The objective is a band gap of 2.036 eV for Al2AsP (R3m), to within 0.009 eV, by adjusting the biaxial strain in the (0001) plane. Each run is an HSE06@PBE calculation in GPAW. The geometries were taken from an earlier relaxation with PBEsol. Only the following settings can be evaluated: -1, -0.5, 0, +0.5 and +1 %.

The search begins at 0 %, which gives 2.054 eV. The value is too high, and one run alone does not indicate the direction of change. A second run at +0.5 % gives 2.091 eV. Since the last step was in the wrong direction, the search turns to -0.5 %, on the opposite side, which yields 2.011 eV. Although the results for -0.5 % and 0 % enclose the target of 2.036 eV, neither lies within the tolerance, and no setting between them is available. The closest result is 2.054 eV, obtained with 0 %. A linear estimate puts the required setting at about -0.21 %.